Here it is shown how one of 13 crystals that contain phosphorus can be found with an estimated Vickers hardness within 0.3 GPa of 5.6 GPa. Each calculation is made with PBEsol in VASP and covers a single candidate.

Earlier calculations have provided the volume per atom of all candidates. They are collected in the following table.

| candidate | structure | volume per atom (Å³) |
|---|---|---|
| Al4As3P | P-43m | 22.273 |
| In2BAsP2 | P3m1 | 21.448 |
| Al4GaSb3P2 | R3m | 25.410 |
| In3SbAsP | Pm | 29.248 |
| Ga3In2As4P | I-4m2 | 24.286 |
| Ga3SbAsP | Cm | 23.527 |
| AlIn2P2N | P3m1 | 20.260 |
| Al2GaP2N | P3m1 | 16.863 |
| Al3AsP2 | Cc | 21.243 |
| GaBAsP | Pmm2 | 16.602 |
| Al3B2As3P2 | Imm2 | 18.000 |
| In3AsPN | Imm2 | 22.453 |
| GaB5As3P3 | P3m1 | 13.754 |

In earlier results for crystals that contain phosphorus, crystals with a larger volume per atom mostly showed a lower estimated Vickers hardness. Candidates are therefore picked with this trend in mind.

1. A value of 8.5 GPa is obtained for Al3B2As3P2, the first candidate.
2. The value is too high. The next candidate is therefore Al4As3P, whose volume per atom of 22.273 Å³ is larger, and 6.2 GPa is found for it.
3. A straight line through the last two results puts the target at a volume per atom of about 23.388 Å³. Of the remaining candidates, Ga3SbAsP comes nearest, with 23.527 Å³, and gives 6.2 GPa.
4. A larger volume per atom should bring the value down, so Al4GaSb3P2 is chosen, with 25.410 Å³. Its result is 5.1 GPa.
5. From the last two results, a straight line suggests a volume per atom of about 24.554 Å³. The candidate closest to this is Ga3In2As4P, with 24.286 Å³, and a value of 5.5 GPa is found.

Since the result is close enough to the target, 5.6 GPa, this crystal is taken as the answer.